Searching crystals that contain tungsten for a chosen formation energy

Among 9 crystals that contain tungsten, which one has a formation energy of -0.1577 eV/atom (within 0.0300 eV/atom)? We compute candidates singly with rev-vdW-DF2 in VASP. Earlier calculations supply the mean nearest-neighbour distance for all candidates. We list them in the table below.

```
candidate          mean nearest-neighbour distance (Å)
PtWTe2Se2 (P2/m)                                  2.61
WMo3S8 (P-6m2)                                    2.41
W4TeSe4S3 (Cm)                                    2.49
W4Te7S (Pm)                                       2.66
WSnSe2S2 (P-6m2)                                  2.58
ReWTe4 (P-3m1)                                    2.72
WSbF (P-6m2)                                      2.60
Zr2WMoSe8 (Pmm2)                                  2.59
W3MoTe3Se5 (P3m1)                                 2.61
```

Earlier results on crystals that contain tungsten guide the search. In that group, crystals whose mean nearest-neighbour distance is larger mostly have a higher formation energy.

A first calculation for WMo3S8 yields -1.0217 eV/atom. The result falls short of the target. Next comes W3MoTe3Se5, whose mean nearest-neighbour distance is larger at 2.61 Å, and it yields -0.3784 eV/atom. A straight line through the last two results places the target at a mean nearest-neighbour distance of about 2.68 Å. Among the remaining candidates, W4Te7S comes nearest, with 2.66 Å, and gives -0.1454 eV/atom. The result satisfies the target -0.1577 eV/atom, so the search ends here. It takes three runs.